At which share of K replaced by Cs does the lattice parameter a of KS (P-62m) come to 8.7715 Å, within 0.0400 Å? Runs with r2SCAN in VASP were made to find out. The set of settings was fixed in advance at 0, 16.7, 50, 83.3 and 100 %, so runs could be made at these values only.

A first run at 0 % gave 8.5097 Å.

After the first run at an extreme setting gave a value that was too low, the search was limited to settings on one side. The result for 16.7 % was 8.6024 Å.

A linear estimate from the last two runs put the target at about 47 %. The run was made at 50 %, the nearest available, and gave 8.7612 Å.

This met the target of 8.7715 Å: at 50 %, the value was 8.7612 Å, after three runs.

A record of all runs, in the order in which they were performed, is given below.

```
share replaced (%),a (Å)
0,8.5097
16.7,8.6024
50,8.7612
```